## Finding the pressure that gives HC2 (P2_1/c) a chosen lattice parameter a

The aim is to find the pressure giving HC2 (P2_1/c) a lattice parameter a of 9.62 Å, accurate to 0.02 Å. Each run is an HSE06+D3(BJ) calculation in the unnamed code. Only the settings 0, 1, 2 and 3 GPa are available for runs.

Starting at 0 GPa, the result is 9.90 Å. The current value is too high. It is known that pressure usually shortens the lattice parameters, so 1 GPa is the sensible next step. The run at 1 GPa gives 9.72 Å. From a straight line through the last two runs, the target should lie near 1.6 GPa. A run at 2 GPa, the nearest setting on offer, gives 9.62 Å. That is close enough to the target of 9.62 Å, and the search stops after three runs.